We look for a crystal among 12 crystals of space group P2_1 with a band gap of 3.26 eV. A result within 0.10 eV counts. Each candidate is calculated on its own with PBE in SIESTA.

We already have the formation energy for each candidate from earlier calculations. Here they are.

| candidate | formation energy (eV/atom) |
|---|---|
| InCo2Sb | 0.3565 |
| Ir2SiGe | −0.3106 |
| FePtGe2 | −0.0926 |
| Mg2SiGeN4 | −0.9594 |
| ZnCd3Se4 | −0.5998 |
| Co2SiGe | −0.3418 |
| AlInAsN3 | −0.1995 |
| Mg2SiSnN4 | −0.8254 |
| ZrSiO4 | −2.9970 |
| LuTaO4 | −3.1917 |
| ScTaO4 | −3.2087 |
| YTaO4 | −3.2362 |

The choice was guided by earlier results for crystals of space group P2_1. In that group, those with a higher formation energy mostly have a smaller band gap. For Mg2SiSnN4, the first candidate, we get 2.24 eV. The value is too low, so the next crystal needs a lower formation energy. We try Mg2SiGeN4 (−0.9594 eV/atom) and get 3.32 eV. This result is within the tolerance, so the search is over. This is the crystal we wanted.